The task is to find the biaxial strain in the (10-10) plane at which Al2GaIn3N6 (P3m1) has a volume per atom of 13.74 Å³, to within 0.01 Å³. The calculations use PET-OMat-S in UPET. Keep in mind that runs are possible only at 0, +0.5, +1 and +1.5 %.

We begin with +1 %, which gives 13.65 Å³.

So far the result is too low. We know that stretching a crystal usually gives it more volume, and this tells us which side to move to. The next setting is +1.5 %, and it gives 13.74 Å³. With this, we are within the tolerance of the target, and no further runs are needed.